Using PBEsol in Quantum ESPRESSO, I look for the share of Ca replaced by Ba at which CaF2 (fluorite) reaches a gap between filled and empty levels of 6.419 eV, within 0.040 eV. Runs are available at 0, 6.25, 12.5 and 25 % and at no other settings.

At 6.25 %, the result is 7.135 eV. The value is above the target. To find the direction, I run a second point at 25 %, which gives 6.441 eV. This result lies within the tolerance of the target, and I stop after two runs.